**Worked exercise: searching crystals of space group P1 for a given band gap**

Problem: among 12 crystals of space group P1, find one with a band gap within 0.100 eV of 4.195 eV. Method: PBE, in Quantum ESPRESSO, calculating one candidate after another.

Before the search, we gather the mean nearest-neighbour distance of each candidate from earlier calculations into a table.

| candidate | mean nearest-neighbour distance (Å) |
|---|---|
| MgSiGeSnN4 | 1.904 |
| TiSi2GeN4O2 | 1.727 |
| BaSrLi2B6S12 | 1.985 |
| Rb | 4.890 |
| KIO3 | 2.044 |
| Ti3GeAs4O2 | 2.095 |
| LiAuS2 | 2.391 |
| SiGe3N4O2 | 1.747 |
| LaYTa2O8 | 2.048 |
| HfTiSi2O8 | 1.715 |
| NbVZnCdO7 | 1.833 |
| TiGe3As4O2 | 2.084 |

For crystals of space group P1, earlier results suggest that the band gap tends to be smaller when the mean nearest-neighbour distance is larger. We let this guide the search. A calculation for TiGe3As4O2 comes first and yields 0.309 eV. Since the value is too low, we look for a smaller mean nearest-neighbour distance. HfTiSi2O8, at 1.715 Å, gives 4.243 eV. We have found the crystal we were looking for, which ends the search.